CsK2Sb (Heusler): finding the pressure that gives a chosen change in volume per atom

This section determines the pressure at which CsK2Sb (Heusler) attains a change in volume per atom of −8.0 %, with a tolerance of 0.7 %. All runs use PBEsol in ABINIT 10.8.3. Runs are possible at 1.5, 3, 4.5 and 6 GPa and at no other setting.

We begin at 6 GPa. The result is −21.7 %. The opening run sat at one end of the range of settings. Its value is too low. This leaves only the settings on one side. The search continues with 3 GPa, which yields −14.0 %. A straight line through the last two runs reaches the target at about 0.7 GPa. The nearest available setting is 1.5 GPa, and it gives −8.4 %. The result falls within the tolerance around the target. The search is complete after three runs.